A refractive index of 2.58, within 0.02, is sought among 10 crystals that contain barium, calculating the candidates one by one with PBEsol in VASP.

For each candidate the minimum direct gap is known from earlier calculations and appears in the following table.

```
candidate    structure  minimum direct gap (eV)
Ba2LaNbO6        Fm-3m                     3.10
BaSrTe2           R-3m                     2.01
BaSb2O6          P-31m                     3.18
Ba2NbInO6        Fm-3m                     3.68
Ba3SrTaNbO9       P3m1                     3.19
Ba2SiO4         I4/mmm                     3.21
Ba2ZrPbO6         I4/m                     2.19
BaSrZr2O6          R3m                     3.27
BaTi2SnO6         Imm2                     1.91
BaSrZr2O6        Fm-3m                     3.21
```

Since earlier results for crystals that contain barium mostly pair a larger minimum direct gap with a lower refractive index, the search is steered accordingly.

The calculation for BaSb2O6, taken first, yields 1.87. The result is too low, which points to a smaller minimum direct gap. The next candidate is therefore BaTi2SnO6, with a minimum direct gap of 1.91 eV, and it gives 2.59. This crystal is therefore the one sought, found after two runs.